### Finding the right band gap among crystals that contain strontium

We look for a band gap of 2.2 eV, within 0.1 eV, among 8 crystals that contain strontium. The band gap is calculated with PBEsol in Quantum ESPRESSO, one candidate at a time.

Each candidate comes with a known mean atomic mass, listed here:

```
candidate  structure  mean atomic mass (u)
SrCaPb2O6     P4/mmm                    64
Na2SrSiS4      I-42m                    36
Sr2TiTaO6     P4/mmm                    50
SrCa3O4         R-3m                    34
Sr6GaP5     P6_3/mcm                    63
SrNiAgP2       I-4m2                    63
SrLi4P2         R-3m                    25
SrMgF4        P4/mmm                    31
```

To choose, we use what earlier results show for crystals that contain strontium. Those with a higher mean atomic mass mostly have a smaller band gap.

We start with Sr2TiTaO6. The result is 0.0 eV. Too low. The next candidate should have a lower mean atomic mass. We choose SrMgF4, whose mean atomic mass is 31 u, and get 5.7 eV. This is too high, so we go to a crystal with a higher mean atomic mass. That is Na2SrSiS4, with 36 u. Its result is 3.0 eV. After three runs, the search stops here without a match. The results so far, read together with the rule that guided the search, put the wanted mean atomic mass between 36 u and 50 u. None of the untried candidates falls in that range. The closest result was for Na2SrSiS4, at 3.0 eV.